The aim is to find the biaxial strain in the (110) plane at which MgZn2O3 (I-4m2) has a mean nearest-neighbour distance of 1.9727 Å, to within 0.0004 Å. Calculations use r2SCAN in VASP. Only the settings -1, 0, +1 and +2 % can be used.

At 0 %, the first run gives 1.9697 Å.

The last result is too low, and stretching a crystal usually moves its atoms apart. The next setting is +1 %. It yields 1.9727 Å.

This lies within the tolerance. The search stops here, after two runs.